# Finding the biaxial strain in the (11-20) plane that gives GaIn4As3P2 (R3m) a target mean nearest-neighbour distance

At which biaxial strain in the (11-20) plane does the mean nearest-neighbour distance of GaIn4As3P2 (R3m) reach 2.5701 Å, within 0.0010 Å? Calculations with PBEsol in CP2K answer this. Calculations are available only at the following settings: -0.5, 0, +0.5 and +1 %.

The search begins at -0.5 %, with a result of 2.5517 Å. So far the result is too low. It is known that stretching a crystal usually moves its atoms apart. The search therefore continues with +0.5 % and obtains 2.5653 Å. A straight line through the last two runs reaches the target at about +0.85 %. The nearest available setting is +1 %, which gives 2.5707 Å. The result is close enough to the target of 2.5701 Å, and the search stops here.